We want a crystal with a longitudinal speed of sound of 4.12 km/s, give or take 0.20 km/s, from a set of 11 crystals of space group P-6m2. Each candidate gets its own MACE-MPA-0 calculation in MACE.

We have the mean nearest-neighbour distance for all candidates from earlier calculations. They are listed here.

```
candidate     mean nearest-neighbour distance (Å)
CoNiPd                                     2.4560
AlNi3Bi                                    2.4299
LuGaGe                                     2.6391
Nb3CN2                                     2.2428
AlGaIn2Se6                                 2.5970
SiGe                                       2.3988
Cd4As2Se                                   2.6148
YMn6Si3Ge2Sn                               2.5511
YMn6Ge5Sn                                  2.5928
Ta2AsP                                     2.5511
NbCrMo2N4                                  2.1509
```

Among crystals of space group P-6m2, a larger mean nearest-neighbour distance has mostly gone with a lower longitudinal speed of sound in earlier results. That guides the choice here.

The first candidate is NbCrMo2N4. Its longitudinal speed of sound comes out at 8.69 km/s. The last result sits above the target. Next comes Cd4As2Se, with its larger mean nearest-neighbour distance of 2.6148 Å, and it gives 3.21 km/s. That is too low, so next is a crystal with a smaller mean nearest-neighbour distance. This is YMn6Si3Ge2Sn, at 2.5511 Å, and it gives 5.72 km/s. The linear estimate is a mean nearest-neighbour distance of about 2.5917 Å. YMn6Ge5Sn, whose mean nearest-neighbour distance is 2.5928 Å, comes nearest and gives 5.23 km/s. That is above the target. A crystal with a larger mean nearest-neighbour distance should help, so AlGaIn2Se6 (2.5970 Å) is next, giving 3.79 km/s. The window for the mean nearest-neighbour distance is 2.5928 Å to 2.5970 Å, based on the results so far and the rule guiding the search. Checked against the untried candidates, it comes up empty. The nearest value we found was 3.79 km/s, for AlGaIn2Se6. The search ends without a match.